### How a crystal with a target band gap is picked out from crystals that contain lead

The question is which of 10 crystals that contain lead has a band gap of 2.663 eV, within 0.100 eV. It is answered by calculating the band gap of the candidates one by one, with rSCAN in GPAW. The crystal structures used here had been relaxed beforehand with a different method, PBE.

The table below gives the known mean atomic mass of all candidates.

```
candidate	mean atomic mass (u)
Mg3PbF8 (Pm-3m)	36.01
ZrTiPb2O6 (P4mm)	64.95
BaTi2PbO6 (R3m)	53.63
Cd3Pb3Te3Se2S (Cm)	127.64
CdPbTeSe (R3m)	131.55
Tl2SnPbICl5 (Pmmm)	103.88
WPb3S6 (Fm-3m)	99.78
ZrHfPb2O6 (P4mm)	78.01
CsPbI3 (P4/mbm)	144.16
Si2Pb (P-6m2)	87.79
```

For crystals that contain lead, the mean atomic mass and the band gap have mostly moved in opposite directions in earlier results: a higher mean atomic mass went with a smaller band gap. The next candidate is chosen on this basis.

First, WPb3S6 is calculated, and a value of 0.000 eV is found.

The result lies below the target. For this reason Mg3PbF8 is taken next, as its mean atomic mass is lower (36.01 u). A value of 4.613 eV is obtained.

If a straight line is drawn through the last two results, the target is expected at a mean atomic mass of about 62.97 u. The closest candidate left is ZrTiPb2O6 (64.95 u), for which 2.772 eV is obtained.

From the last two results, a straight line suggests a mean atomic mass of about 66.66 u. The candidate closest to this is ZrHfPb2O6, with 78.01 u, and a value of 2.601 eV is found.

Since the result is close enough to the target, 2.663 eV, this crystal is taken as the answer.